Finding the strain along [110] under uniaxial stress at which WO3 (P4/ncc) reaches the wanted minimum direct gap

We look for the strain along [110] under uniaxial stress at which WO3 (P4/ncc) has a minimum direct gap of 0.41 eV, within 0.04 eV. All runs use AM05 in SIESTA. Runs are possible only at -3, -1.5, 0, +1.5 and +3 %.

Starting at 0 % gives 0.93 eV. Too high. One point gives no direction, so the second run is at −3 %, giving 1.13 eV. That step increased the distance to the target. The next run, at +1.5 % on the other side, gives 0.57 eV. By a straight line through the last two points, the target lies near +2.8 %. At +3 %, the closest available, the result is 0.39 eV. This is within tolerance of the target, so the search ends.

Each run from this report appears below in the sequence in which it was made.

| strain (%) | minimum direct gap (eV) |
|---|---|
| 0 | 0.93 |
| −3 | 1.13 |
| 1.5 | 0.57 |
| 3 | 0.39 |